We calculate the volume per atom of 12 crystals of space group C2 with PBE in the unnamed plane-wave code, one candidate at a time, until one comes within 0.50 Å³ of 21.11 Å³. The following table gives the mean atomic mass of each candidate, known before the search starts.

| candidate | mean atomic mass (u) |
|---|---|
| B4N3 | 12.2 |
| LiF | 13.0 |
| BeCdS4 | 41.6 |
| MoSi7 | 36.6 |
| Al2B3P5 | 24.1 |
| CdS5 | 45.5 |
| Cd2S5 | 55.0 |
| Al11Cu5 | 38.4 |
| AlN | 20.5 |
| P | 31.0 |
| HfSi2O6 | 36.7 |
| Be2S3 | 22.8 |

Among crystals of space group C2, a higher mean atomic mass has mostly gone with a larger volume per atom in earlier results, and the search uses this to choose candidates.

To begin, we calculate Be2S3 and obtain 16.02 Å³. Since we fell short, the next choice is MoSi7, with a higher mean atomic mass of 36.6 u. Its result is 15.52 Å³. The result for MoSi7 moved away from the target, against the rule of thumb, so mean atomic mass is clearly not the only thing that matters. We need to go up, so we try CdS5, whose mean atomic mass of 45.5 u is higher. The calculation gives 29.23 Å³. The last two results, joined by a straight line, point to a mean atomic mass near 40.2 u. Running BeCdS4, whose mean atomic mass of 41.6 u is the nearest among those left, gives 20.82 Å³. Since the value is within the tolerance, this is the crystal the search was meant to find.